For CuBiI2Br2 (P2/m), we look for the pressure at which the effective electron mass equals 0.359 mₑ within a tolerance of 0.004 mₑ. The answer is found by running PBE+D3(BJ) calculations in VASP at several settings. Runs can be carried out at 0, 3, 4.5 and 6 GPa and at no other settings.

The first run, at 0 GPa, gives 0.442 mₑ. The search began at one end of the settings, where the result turned out too high. Only one direction was left open after that, and the following run, at 4.5 GPa, gave 0.368 mₑ.

Since the last change helped but did not go far enough, the next calculation is placed at 6 GPa, beyond the previous setting. It gives 0.357 mₑ. This is within the tolerance of the target, so the search ended here after three runs. If the runs are interpolated, exactly 0.359 mₑ is expected at about 5.73 GPa.